Which of 14 point defects in crystals that contain sulfur has a change in volume per atom of 6.13 %, within 0.30 %? Candidates are calculated one at a time with PBE+D3(BJ) using VASP 6.6.1.

Previously calculated values of the distance to the site's neighbours are shown below. Each row is one candidate.

\begin{tabular}{lrrr}
\hline
candidate & crystal structure & defect & mean distance to neighbours (Å) \\
\hline
GaInS2 & R3m & 25\% Sb & 2.75 \\
TiMoSe2S2 & P3m1 & Bi-doped, cell of 24 atoms & 2.74 \\
ZrMoS4 & P-6m2 & P-doped, cell of 24 atoms & 2.45 \\
VWS4 & P-6m2 & Bi-doped, cell of 24 atoms & 2.62 \\
HfSeS & P3m1 & 11.1\% Bi & 3.02 \\
TaMoSeS3 & P3m1 & Sb-doped, cell of 24 atoms & 2.58 \\
Mo2TeS3 & Imm2 & Re-doped, cell of 24 atoms & 2.59 \\
ReMo3Se3S5 & Pm & As-doped, cell of 24 atoms & 2.55 \\
NbSnS4 & P-3m1 & 25\% Sb & 2.93 \\
HfSn3SeS7 & Pm & In-doped, cell of 24 atoms & 2.65 \\
Ga4In2Se3S3 & Cm & 25\% Si & 2.36 \\
In4TeSe2S & P3m1 & P-doped, cell of 32 atoms & 2.52 \\
GeSnSe3S & P3m1 & Ta-doped, −1.6\% biaxial strain in the (0001) plane, cell of 24 atoms & 2.53 \\
Nb4Se3S5 & P3m1 & 6.67\% Cl & 2.55 \\
\hline
\end{tabular}

Earlier results for point defects in crystals that contain sulfur show a trend. Those with a larger distance to the site's neighbours mostly have a larger change in volume per atom. This trend guides the choice of candidates.

For Ta-doped GeSnSe3S, the first candidate, the change in volume per atom is −0.46 %. This is too low. So a crystal with a larger distance to the site's neighbours is next: NbSnS4 with 25% Sb, with 2.93 Å. It gives 7.84 %. This lies above the target. Next is GaInS2 with 25% Sb, whose distance to the site's neighbours is smaller, at 2.75 Å. Its result is 6.16 %. This matches the target of 6.13 % within the tolerance. The search ends with this crystal.